# The band gap of crystals of space group Pmn2_1 that contain oxygen and the choice of a candidate

Here the task is to find, among 14 crystals of space group Pmn2_1 that contain oxygen, a crystal with a band gap of 2.15 eV, within 0.20 eV. The band gap is calculated in CP2K with PBE, candidate by candidate. For each candidate the formation energy is already known from earlier work of this kind and appears in the table that follows.

```
candidate,formation energy (eV/atom)
TiWO4,-2.4313
TaNbO4,-2.5816
Sc2HfPbO6,-2.9949
HfWO5,-2.7112
Sc2TiPbO6,-2.8065
LaTaO4,-3.0881
ZrWO5,-2.6323
Sc2ZrPbO6,-2.9536
NbMoO4,-2.1302
LuTaO4,-3.1693
SrTi2PbO6,-2.7238
TiNbO4,-2.7506
HfWO4,-2.6155
WGeO4,-1.6704
```

For crystals of space group Pmn2_1 that contain oxygen, previous results indicate that the band gap is mostly smaller where the formation energy is higher. The search uses this to select candidates. Sc2ZrPbO6 is taken first, with a result of 2.98 eV. To bring the value down, a crystal with a higher formation energy is needed. SrTi2PbO6, with -2.7238 eV/atom, gives 1.83 eV. A linear estimate from the last two results places the target near a formation energy of -2.7877 eV/atom. The closest remaining candidate is Sc2TiPbO6, at -2.8065 eV/atom, which yields 2.04 eV. The search ends with Sc2TiPbO6, whose value of 2.04 eV lies within the tolerance, after three runs.